# A crystal with a chosen electron affinity among films with (11-20) faces

Among 13 films with (11-20) faces, the task is to find one with an electron affinity of 4.114 eV, within 0.100 eV. Candidates were run with LDA in VASP, one by one.

For reference, here is the band gap of every candidate, taken from previous calculations.

| candidate | crystal structure | film | band gap (eV) |
|---|---|---|---|
| Ga4SbAsP2(11-20) | – | 8 Å, As at the surface | 0.863 |
| Na2YTlF8(11-20) | – | 8 Å, Tl at the surface | 3.493 |
| Cs2ICl(11-20) | R-3m | 10.0 Å | 3.603 |
| MgZnO2(11-20) | R-3m | 4.5 Å | 0.290 |
| SnC(11-20) | wurtzite | 7.1 Å, H-capped | 2.635 |
| InAlSb2(11-20) | R3m | 8.9 Å | 0.713 |
| ZnCdTeSe(11-20) | R3m | 8.4 Å | 1.455 |
| AlGa4As3P2(11-20) | R3m | 3.9 Å | 1.610 |
| Pb3TeSeS(11-20) | P3m1 | 4.3 Å | 1.410 |
| SrHfN2(11-20) | R-3m | 6.6 Å | 0.929 |
| In4As3N(11-20) | R3m | 8.1 Å | 0.614 |
| GaSb(11-20) | – | 8 Å, Sb at the surface | 0.865 |
| Al2AsP(11-20) | R3m | 9.9 Å | 0.789 |

Earlier results for films with (11-20) faces show that those with a larger band gap mostly have a smaller electron affinity. This guides the choice of the next candidate. A first calculation for In4As3N(11-20) yields an electron affinity of 4.645 eV. Above the target, so the search turns to a larger band gap. For SrHfN2(11-20), with a band gap of 0.929 eV, the result is 2.049 eV. The last two results, joined by a straight line, suggest a band gap of about 0.678 eV. The nearest candidate still available is InAlSb2(11-20) at 0.713 eV. It gives 4.229 eV. A straight line through the last two results puts the target at a band gap of about 0.724 eV. Of the crystals left, Al2AsP(11-20) comes nearest (0.789 eV), and it gives 4.871 eV. With Al2AsP(11-20) the value went the wrong way, contrary to the rule of thumb. Clearly the band gap does not decide everything, and the search goes on. Since the value is too high, the next candidate should have a larger band gap. That is GaSb(11-20), at 0.865 eV, and it yields 4.111 eV. The search is finished: this is the crystal that was sought, found after five runs.